The target is a lattice parameter a of 3.9349 Å with a tolerance of 0.0040 Å, among 8 crystals of space group P3m1. Calculations use Tersoff in LAMMPS 22 Jul 2025, one candidate at a time. Known values of mean atomic mass for all candidates:

| candidate | mean atomic mass (u) |
|---|---|
| SiGe | 50.36 |
| Si5Ge7 | 54.07 |
| SiGe3 | 61.49 |
| Si5Ge | 35.51 |
| Si15Ge | 30.87 |
| Si2C | 22.73 |
| SiGe2 | 57.78 |
| Si7Ge5 | 46.65 |

Earlier calculations on crystals of space group P3m1 show mean atomic masses and lattice parameters a rising mostly together: a higher mean atomic mass tends to come with a larger lattice parameter a. The search relies on this.

The first calculation, for Si2C, gives a lattice parameter a of 3.2551 Å. The result lies below the target. A crystal with a higher mean atomic mass comes next, SiGe3 (61.49 u), and gives 3.9592 Å. The last two results, joined by a straight line, point to a mean atomic mass of roughly 60.15 u. Among those left, SiGe2 is closest at 57.78 u, and its result is 3.9465 Å. By a linear estimate, the target corresponds to a mean atomic mass of about 54.39 u. The next candidate is Si5Ge7, nearest at 54.07 u, which gives 3.9327 Å. That matches the target of 3.9349 Å, and the search among the crystals stops here.